# Which biaxial strain in the (0001) plane gives the wanted minimum direct gap for LiScS2 (P3m1)

The task is to find the biaxial strain in the (0001) plane at which the minimum direct gap of LiScS2 (P3m1) reaches 1.58 eV, within 0.01 eV. Calculations with vdW-DF-cx in SIESTA answer it. Before these calculations, the structures had been relaxed with PBE+D3(BJ). Settings are fixed in advance. They are 0, +0.5, +1 and +1.5 %, and runs are possible at these only.

First run: at 0 %, the value is 1.37 eV. Run one sat at the edge of the available settings. It came out too low. The remaining candidates all lie on one side. Next is +1 %. Its value is 1.51 eV. The last two runs suggest, on a straight line, a setting of about +1.50 %. The nearest available one is +1.5 %. At +1.5 %, the value is 1.58 eV. This is within the tolerance. The search ends.